### Which of the crystals of three elements comes closest to the wanted maximum zone-centre phonon frequency without LO shift

We want to find, among 12 crystals of three elements, one whose maximum zone-centre phonon frequency without LO shift is 619.9 cm⁻¹ to within 20.0 cm⁻¹. Each candidate is calculated in turn with r2SCAN+D3(BJ)-ATM in the unnamed code.

The following table lists the mean atomic mass of all candidates, which is already available.

```json
[
  {"candidate": "AlGaSe5", "structure": "I-4", "mean atomic mass (u)": 70.22},
  {"candidate": "Sc4InN5", "structure": "C2/m", "mean atomic mass (u)": 36.47},
  {"candidate": "Cs2SeBr6", "structure": "Fm-3m", "mean atomic mass (u)": 91.58},
  {"candidate": "LaCuO2", "structure": "P6_3/mmc", "mean atomic mass (u)": 58.61},
  {"candidate": "GaAlP2", "structure": "P3m1", "mean atomic mass (u)": 39.66},
  {"candidate": "LiNbO2", "structure": "P6_3/mmc", "mean atomic mass (u)": 32.96},
  {"candidate": "Al2SbAs", "structure": "P3m1", "mean atomic mass (u)": 62.66},
  {"candidate": "TiSiO4", "structure": "I-4m2", "mean atomic mass (u)": 23.32},
  {"candidate": "LiAgO", "structure": "I4/mmm", "mean atomic mass (u)": 43.60},
  {"candidate": "AlGaO3", "structure": "C2/m", "mean atomic mass (u)": 28.94},
  {"candidate": "GaCuO2", "structure": "R-3m", "mean atomic mass (u)": 41.32},
  {"candidate": "HfSeS", "structure": "P3m1", "mean atomic mass (u)": 96.51}
]
```

To pick candidates, we rely on what earlier results for crystals of three elements show: those with a higher mean atomic mass mostly have a lower maximum zone-centre phonon frequency without LO shift.

The first candidate is GaAlP2, and its maximum zone-centre phonon frequency without LO shift comes out as 446.2 cm⁻¹.

Below target. The next choice is TiSiO4, with a lower mean atomic mass of 23.32 u. Its result is 815.2 cm⁻¹.

From a straight line through the previous two points, the target should correspond to a mean atomic mass near 31.97 u. LiNbO2, with 32.96 u, is the closest candidate left and comes out at 720.8 cm⁻¹.

Because the result is too high, we choose Sc4InN5 next, whose mean atomic mass of 36.47 u is higher. Its value is 615.3 cm⁻¹.

Since the result agrees with the target value, 619.9 cm⁻¹, within the tolerance, this is the crystal we wanted.